The target is a density of 6.71 g/cm³ for SnO2 (P4_2/mnm), within 0.01 g/cm³, and the setting to be found is the biaxial strain in the (001) plane. All runs use PBEsol in GPAW. Only the settings -1, 0, +1 and +2 % can be used for the calculations.

The first run, at 0 %, gives 6.89 g/cm³. So far the result is too high. It is known that stretching a crystal usually lowers its density, and this points to +2 % as the next setting. That run gives 6.71 g/cm³. That result is close enough to 6.71 g/cm³, and the search stops.